For Pt (fcc), the share of Pt replaced by Ni is changed until the mean nearest-neighbour distance comes to 2.620 Å, within 0.010 Å. Method: MEAM. Program: LAMMPS. Runs are available only at 0, 25, 50, 75 and 100 %.

Starting at 75 % gives 2.567 Å.

The result is too low. One point does not give a direction. So the next run is at 100 %, giving 2.490 Å.

A linear estimate from the last two runs puts the target at about 58 %. The next run is at 50 %, the nearest setting. Result: 2.622 Å.

This is within the tolerance. The search ends.